Target: a transverse speed of sound of 2.714 km/s, within 0.050 km/s, among 12 crystals that contain palladium. Candidates are calculated one at a time with PET-OMat-S in UPET 0.3.1. The mean atomic mass of each candidate is already known:

| candidate | structure | mean atomic mass (u) |
|---|---|---|
| Fe2PdPt | P4mm | 103 |
| MnCoNiPd | Pmmm | 70 |
| Fe2Ni8PdPt | P2/m | 74 |
| PdIrGe2 | P2_1/c | 111 |
| YPdC2 | Amm2 | 55 |
| Ni3PdSi4 | Pm | 49 |
| Pd3PtSi2Ge2 | Cmc2_1 | 89 |
| CoCuAu2Pd2 | Pm | 122 |
| Ti4Pd3PtGe4 | P-43m | 83 |
| ScPd7As2 | I4/mmm | 94 |
| CoPd2Pt | P2/m | 117 |
| Pd2Ir7 | P-31m | 173 |

Among crystals that contain palladium, a higher mean atomic mass mostly goes with a lower transverse speed of sound, according to earlier results. The search uses this.

1. Starting with PdIrGe2, the calculation gives 2.312 km/s.
2. Below target. Fe2Ni8PdPt, whose mean atomic mass is lower at 74 u, gives 2.821 km/s.
3. Linear estimate: target at mean atomic mass ≈ 82 u. The closest remaining candidate, Ti4Pd3PtGe4 at 83 u, gives 2.671 km/s.

This crystal matches the target of 2.714 km/s. The search ends after three runs.